Which biaxial strain in the (001) plane brings Sn5SeS4 (Immm) to the wanted in-plane stress

I searched for the biaxial strain in the (001) plane at which the in-plane stress of Sn5SeS4 (Immm) is -2.08 GPa, give or take 0.20 GPa, using PBE in VASP. For the setting itself, the options are limited to -2, -1, +1 and +2 %.

Starting at +2 %, the calculation gave 1.88 GPa. With the current value too high, and given that more stretching needs more tensile stress, the sensible next step was -1 %. It produced -1.05 GPa. The last two runs, joined by a straight line, point to roughly -2.1 %. I used -2 %, the closest available, and it gave -2.11 GPa. Since that falls inside the tolerance, no further runs were needed. In total it took three runs.